Here is a search problem. For HfO2 (P2_1/c), at which share of Hf replaced by Zr does the lattice parameter c come to 5.370 Å within 0.005 Å? The runs use SevenNet-0 in SevenNet. For this exercise, a calculation can be done at 0, 25, 50, 75 and 100 %, but not in between or beyond these values.

Run one is at 100 % and yields 5.394 Å. We began at one end of the range and got a value above the target. The search can only continue in one direction now. Trying 75 % gives 5.367 Å. That is within the tolerance of the target, so no further runs are needed.